Using PET-OMat-S in UPET, we search for the strain along [100] under uniaxial stress that gives AlGaAsP (Cm) a density of 3.75 g/cm³, within a tolerance of 0.01 g/cm³. Keep in mind that the runs are limited to -1.5, 0, +1.5 and +3 %.

At 0 %, the first result is 3.79 g/cm³.

We are too high at the moment. Recall that stretching a crystal usually lowers its density. Following that, we try +1.5 % next, which gives 3.76 g/cm³. That meets the target, so we stop after two runs.